For Cs2Pb2Br3Cl3 (Cm), the biaxial strain in the (100) plane is sought that gives a minimum direct gap of 1.650 eV, with a tolerance of 0.020 eV. All runs use LDA in VASP. Calculations can be carried out at the following settings only: -1.6, -0.8, 0, +0.8 and +1.6 %.

At +0.8 % the first result is 1.601 eV.

The result lies below the target. A single run cannot indicate the direction of change, so a second is made at 0 %, returning 1.506 eV.

The step went the wrong way, so the next run is at +1.6 %, on the other side. It gives 1.658 eV.

The value is within the tolerance, which ends the search after three runs.

By interpolation between the runs, the setting for exactly 1.650 eV is about +1.488 %.